Finding a crystal with the right density of states near the Fermi level among films that contain silicon

Our question: among 11 films that contain silicon, which one has a density of states near the Fermi level of 0.310 states/eV per atom, to within 0.030 states/eV per atom? Each candidate is calculated separately with LDA in CP2K. The following table collects the mean nearest-neighbour distance of each candidate from earlier calculations.

| candidate | crystal structure | film | mean nearest-neighbour distance (Å) |
|---|---|---|---|
| Si4C(100) | I-4m2 | 7.0 Å | 2.03 |
| Ni2SiGe(010) | P2_1/m | 5.0 Å | 2.24 |
| LaNi2Si(11-20) | R-3m | 8.0 Å | 2.42 |
| VSi2(0001) | P6_222 | 4.2 Å | 2.41 |
| SiGe2C(11-20) | P3m1 | 3.5 Å | 1.94 |
| LaCoSi(100) | – | 8 Å, Si at the surface | 2.43 |
| CoNiSi4(100) | Pmmn | 5.7 Å | 2.27 |
| CoSi2(110) | fluorite | 5.6 Å | 2.26 |
| AlNi3Si2(100) | – | 8 Å, Al at the surface | 2.26 |
| Ti2SiGe3(100) | C2 | 8.7 Å | 2.53 |
| TiCoSi(100) | Pnma | 12.1 Å | 2.31 |

When we look at earlier results for films that contain silicon, a larger mean nearest-neighbour distance tends to go with a higher density of states near the Fermi level. That gives us a sensible way to choose.

1. First up is TiCoSi(100), for which we obtain 0.891 states/eV per atom.
2. We are above the target, so we go to SiGe2C(11-20), whose mean nearest-neighbour distance of 1.94 Å is smaller. This gives 0.117 states/eV per atom.
3. A linear estimate from the last two results suggests a mean nearest-neighbour distance of about 2.03 Å. Among the crystals still left, Si4C(100) is nearest, at 2.03 Å. Its result is 0.171 states/eV per atom.
4. The result is below the target. Following the rule of thumb, we move to a larger mean nearest-neighbour distance and choose Ni2SiGe(010) (2.24 Å), which gives 0.446 states/eV per atom.

The search is now finished, and it has not found the crystal we were after. From the rule behind the search and the values computed so far, the mean nearest-neighbour distance should fall between 2.03 Å and 2.24 Å. Checking the remaining candidates shows that none of them is in this range. The nearest result came from Ni2SiGe(010), at 0.446 states/eV per atom.